Which of these 11 crystals that contain indium has a minimum direct gap of 0.17 eV, within 0.04 eV? We calculate the minimum direct gap one candidate at a time with LDA (VWN) in FLEUR. For the geometry, we relied on structures relaxed earlier with PBEsol. Each candidate's mean atomic mass is known in advance, and the list is below.

```json
[
  {"candidate": "Al2InSb2As (I-4m2)", "mean atomic mass (u)": 81.20},
  {"candidate": "GaInCu2O4 (P-3m1)", "mean atomic mass (u)": 46.95},
  {"candidate": "InGaZnO4 (R3m)", "mean atomic mass (u)": 44.85},
  {"candidate": "In4BrCl3 (P4/mmm)", "mean atomic mass (u)": 80.69},
  {"candidate": "ZnIn2S4 (spinel)", "mean atomic mass (u)": 60.47},
  {"candidate": "Sc2AlInN4 (P4/mmm)", "mean atomic mass (u)": 35.97},
  {"candidate": "In2O3 (Pbcn)", "mean atomic mass (u)": 55.53},
  {"candidate": "In6MoO12 (R-3)", "mean atomic mass (u)": 51.41},
  {"candidate": "Al2In2Sb3As (Pmm2)", "mean atomic mass (u)": 90.48},
  {"candidate": "GaInN2 (P3m1)", "mean atomic mass (u)": 53.14},
  {"candidate": "Al2InN3 (P3m1)", "mean atomic mass (u)": 35.13}
]
```

In earlier results for crystals that contain indium, those with a higher mean atomic mass have tended to show a smaller minimum direct gap, and we use that to choose the next candidate. The first candidate is In2O3, and it gives 0.89 eV. To bring the value down to the target, we chose a crystal with a higher mean atomic mass, namely In4BrCl3 at 80.69 u. The result is 0.74 eV. That is too high, so we moved to a crystal with a higher mean atomic mass: Al2In2Sb3As, at 90.48 u. It gives 0.20 eV. This is the one we were looking for, found after three runs.